### Finding the thickness of a film with (100) faces that gives ZrHfN (Cmmm) the density of states near the Fermi level I want

To find the thickness of a film with (100) faces at which ZrHfN (Cmmm) has a density of states near the Fermi level of 0.626 states/eV per atom (within 0.007 states/eV per atom), I ran a series of r2SCAN calculations with the unnamed code. Runs are only possible at 3.7, 7.5, 11.2 and 15 Å, so the answer has to come from one of those settings.

The search begins at 3.7 Å, which gives 0.771 states/eV per atom. The first run used the setting at the very end of the range, and its result was too high, so the search continued with the settings on the only side left, beginning with 11.2 Å. It gave 0.605 states/eV per atom. Since the target falls between the values at 3.7 Å and 11.2 Å, 7.5 Å was chosen as the next point, which yields 0.622 states/eV per atom. So 7.5 Å is the answer, giving 0.622 states/eV per atom, and the search needed three runs.